Selection of a crystal with a target ionisation energy from films with (110) faces that contain sulfur

Among 11 films with (110) faces that contain sulfur, the one with an ionisation energy of 4.45 eV, within 0.09 eV, was sought. The ionisation energy was calculated for one candidate at a time with PBE in VASP.

The mean nearest-neighbour distance of each candidate, as known from earlier calculations, is listed in the following table.

| candidate | crystal structure | film | mean nearest-neighbour distance (Å) |
|---|---|---|---|
| SiS2(110) | – | 14 Å, S at the surface | 2.11 |
| TiSnS4(110) | Imma | 7.6 Å | 2.40 |
| SnS(110) | Pnma | 3.8 Å | 2.59 |
| PbS(110) | rock salt | 10.6 Å | 2.87 |
| HfSnS4(110) | I4_1/a | 8.8 Å | 2.44 |
| Si4SO7(110) | – | 12 Å, S at the surface | 1.80 |
| HfReTe2S2(110) | Imm2 | 10.5 Å | 2.52 |
| Mg2SO(110) | P4/mmm | 9.7 Å | 2.24 |
| Cd3Se2S(110) | – | 13 Å, S at the surface | 2.59 |
| Na2S(110) | antifluorite | 11.6 Å | 2.79 |
| Pb3SeS2(110) | I4/mmm | 9.1 Å | 2.94 |

The selection was guided by earlier results for films with (110) faces that contain sulfur, in which a larger mean nearest-neighbour distance is mostly accompanied by a lower ionisation energy.

The first candidate is SnS(110), whose ionisation energy was calculated as 5.25 eV. A crystal with a larger mean nearest-neighbour distance was needed after this high value, and PbS(110), at 2.87 Å, was calculated, giving 4.34 eV. A straight line through the last two results places the target at a mean nearest-neighbour distance of about 2.84 Å. Of the remaining candidates, Na2S(110) comes nearest (2.79 Å), and it gave 4.52 eV. With this, the sought crystal was found after three runs in total.